## Searching crystals that contain silicon for a given mean nearest-neighbour distance

The goal is to find, among 11 crystals that contain silicon, a crystal whose mean nearest-neighbour distance is 2.565 Å to within 0.030 Å. The mean nearest-neighbour distance was computed with MACE-MPA-0 in MACE, candidate by candidate.

For each candidate, the mean atomic mass is already available:

| candidate | structure | mean atomic mass (u) |
|---|---|---|
| CoNi3Si3Ge | Imm2 | 48.99 |
| HfSi2GeO8 | Immm | 36.27 |
| Co8Si3Ge | Pm | 52.36 |
| NbW2Si6 | C222 | 69.90 |
| PtIr2RuSi4 | Pm | 99.12 |
| Zn2SiGeP4 | Pc | 44.42 |
| Ni3IrSi8 | R-3m | 49.41 |
| ZrSi4Ge4C | R3m | 50.61 |
| TiNiPd2Si4 | Pm | 53.97 |
| VSiC2 | P3m1 | 25.76 |
| CaZrRh6Si4 | P6/mmm | 71.76 |

What helps here is that, in earlier results for crystals that contain silicon, a higher mean atomic mass has mostly come with a larger mean nearest-neighbour distance. So the mean atomic mass can guide which one to check.

Starting with TiNiPd2Si4, the calculated mean nearest-neighbour distance is 2.432 Å.

That's too low, so next is a crystal with a higher mean atomic mass: CaZrRh6Si4, at 71.76 u. It gives 2.538 Å.

This one meets the target of 2.565 Å, so the search ends here after two runs.